This search looks for the biaxial strain in the (0001) plane at which the density of states near the Fermi level of Ca7La (P-6m2) comes to 1.416 states/eV per atom, within 0.004 states/eV per atom. Each run uses r2SCAN in VASP. Only the values -3, -2, -1 and 0 % can be sampled in the calculations.

A first run at 0 % yields 1.439 states/eV per atom.
Run one used the outermost setting, and the value came out too high. The remaining settings are all on one side. The search moved to -2 %. This run gave 1.386 states/eV per atom.
The last two runs, joined by a straight line, point to about -0.9 %. At -1 %, the nearest available setting, the result is 1.415 states/eV per atom.
The result is within the tolerance, so the search stops. In total we made three runs.